### The bulk modulus of crystals of space group Pmm2 that contain arsenic compared with a target value

Which of 9 crystals of space group Pmm2 that contain arsenic has a bulk modulus of 48.0 GPa, within 0.8 GPa? The bulk modulus is calculated with PET-OMAD-S in UPET 0.3.1, one candidate at a time.

The following table collects the volume per atom of the candidates from earlier calculations.

```json
[
  {"candidate": "Al4SbAs2N", "volume per atom (Å³)": 20.1},
  {"candidate": "Al4GaInAs4P2", "volume per atom (Å³)": 22.8},
  {"candidate": "Al2In2Sb3As", "volume per atom (Å³)": 30.0},
  {"candidate": "Ca3SbAs", "volume per atom (Å³)": 35.1},
  {"candidate": "GaIn3As3N", "volume per atom (Å³)": 23.2},
  {"candidate": "Al4SbAs2P", "volume per atom (Å³)": 23.6},
  {"candidate": "Al2In4Sb3As3", "volume per atom (Å³)": 29.4},
  {"candidate": "AlGa3Sb2As2", "volume per atom (Å³)": 25.6},
  {"candidate": "GaSb3As3P", "volume per atom (Å³)": 23.5}
]
```

Earlier data on crystals of space group Pmm2 that contain arsenic show a tendency that helps here. Those with a larger volume per atom mostly have a lower bulk modulus, and the next candidate is chosen accordingly. The search starts with AlGa3Sb2As2, which gives 54.8 GPa. The value is too high. A larger volume per atom should help, so Al2In4Sb3As3 (29.4 Å³) is next. Its result is 50.0 GPa. A straight line through the last two results puts the target at a volume per atom of about 31.0 Å³. Of the candidates left, Al2In2Sb3As comes nearest (30.0 Å³), and it gives 48.5 GPa. That is within the tolerance of the target, and this crystal is the one we wanted.